# Finding the shear strain between [001] and [110] that gives ZnS (zinc blende) its target mean nearest-neighbour distance

We want the shear strain between [001] and [110] at which the mean nearest-neighbour distance of ZnS (zinc blende) comes to 2.3259 Å, give or take 0.0006 Å, and we are finding it with RPBE+D3 in VASP. We can carry out the calculations at 0, +2.25, +4.5 and +6.75 %, and at no other settings.

We started at 0 % and got 2.3343 Å. A value that is too high from the very end of the range narrows things down to one side. Our next run therefore used +4.5 %, and it returned 2.3261 Å. We are now within the tolerance of the target, so no further runs are needed. In total the search took two runs.